## The biaxial strain in the (0001) plane that gives SiSn3O8 (R-3) a chosen density

At what biaxial strain in the (0001) plane does SiSn3O8 (R-3) have a density of 6.904 g/cm³, within 0.010 g/cm³? PBEsol runs in VASP 6.6.1 are used to find out. Runs are possible only at -1, -0.5, 0, +0.5 and +1 %.

Starting at 0 % yields 7.003 g/cm³.

So far the result is too high, and stretching a crystal usually lowers its density. That points to +1 %, which gives 6.900 g/cm³.

Close enough to 6.904 g/cm³. The search stops after two runs.

Interpolation between the runs puts exactly 6.904 g/cm³ at roughly +0.961 %.